Among 16 crystals of space group P3m1, we look for a minimum direct gap of 0.8 eV within 0.1 eV. Candidates are run one after another, with LDA (VWN) in FLEUR. All crystal structures had been relaxed with PBEsol before these calculations.

Known values of the mean atomic mass for the candidates:

```
candidate  mean atomic mass (u)
HgSnS2                       96
ZnBeS2                       35
MgZnSe2                      62
ZnHgS2                       83
MgZnTe2                      86
MgZnHgS3                     64
YGaN2                        47
BeCd2S3                      55
Al3SbAs2                     59
MgZn2S3                      42
Mg2HgS3                      58
MgSiN2                       20
MgZn2SeS2                    50
Al2GaAs2P                    51
AlGa2P3                      43
ScAlGaN3                     31
```

We use a trend from earlier results for crystals of space group P3m1: where the mean atomic mass is higher, the minimum direct gap is mostly smaller. For AlGa2P3, the first candidate, the minimum direct gap is 1.8 eV. This is too high, so we pick a crystal with a higher mean atomic mass: MgZnHgS3, at 64 u. It gives 0.8 eV. The result meets the target of 0.8 eV, so this is our crystal.